Which of 12 crystals that contain tantalum has a mean nearest-neighbour distance of 2.25 Å, within 0.03 Å? The mean nearest-neighbour distance is calculated with PET-OMat-S in UPET 0.3.1, one candidate at a time. Candidates with their known mean atomic mass:

```
candidate	mean atomic mass (u)
TiTa6 (R-3)	161.94
Ta3Si5 (P4/mmm)	85.41
TaSi4C5 (P3m1)	35.33
Ta2Nb3CN4 (Amm2)	70.87
Ta2NbSbO10 (Cm)	52.61
TaCo2Ag (Heusler)	101.67
TaSi3C4 (P3m1)	39.16
Ta2NbCN2 (P3m1)	82.47
TiTaNb2Ni8 (R3m)	73.68
LaTaO4 (P2/c)	63.98
Ti2TaVSi6Ge2 (C2)	53.45
Ta2Cu2P3Cl3 (Amm2)	68.83
```

Guide for the search: among crystals that contain tantalum, the mean atomic mass and the mean nearest-neighbour distance have mostly risen together in earlier results, a higher mean atomic mass going with a larger mean nearest-neighbour distance.

Run 1: TaCo2Ag, with a mean nearest-neighbour distance of 2.61 Å. Too high, so next a crystal with a lower mean atomic mass: LaTaO4 (mean atomic mass 63.98 u), which gives 2.02 Å. A straight line through the last two results puts the target at a mean atomic mass of about 78.67 u. Nearest of those left is Ta2NbCN2, at 82.47 u, and it gives 2.23 Å. This crystal meets the target of 2.25 Å. Search ended after three runs.